**Finding the pressure that gives Y2CdSe4 (P3m1) a chosen lattice parameter c**

The question here is at which pressure the lattice parameter c of Y2CdSe4 (P3m1) reaches 12.04 Å, within 0.01 Å. We answer it with PBEsol calculations in VASP 6.6.1. Keep in mind that runs are possible only at 0, 0.5, 1 and 1.5 GPa, and at no other setting.

We begin at 0 GPa, which gives 12.13 Å. Here the physics tells us where to go: pressure usually shortens the lattice parameters. Our value is too high, so we step to 0.5 GPa and get 12.09 Å. The linear estimate from the last two runs is about 1.12 GPa. We take 1 GPa, the nearest setting we have, which gives 12.06 Å. A straight line through the last two runs reaches the target at about 1.33 GPa. The nearest setting we can use is 1.5 GPa, and it gives 12.04 Å. That is within the tolerance of the target, so the search ends here.